## Target volume per atom for CoCu (WC type) through adjustment of the strain along [11-20] under uniaxial stress

For CoCu (WC type), we search for the strain along [11-20] under uniaxial stress that brings the volume per atom to 11.314 Å³ within 0.006 Å³. Each run is a PET-OMat-S calculation in UPET 0.3.1. For this question the available settings are -1.6, -0.8, 0, +0.8 and +1.6 %. Intermediate values cannot be run.

The search begins at 0 %, with a result of 11.347 Å³. The result so far is too high, and stretching a crystal usually gives it more volume. On that basis the search continues with −0.8 %, which returns 11.315 Å³. Since this is within the tolerance, we stop here.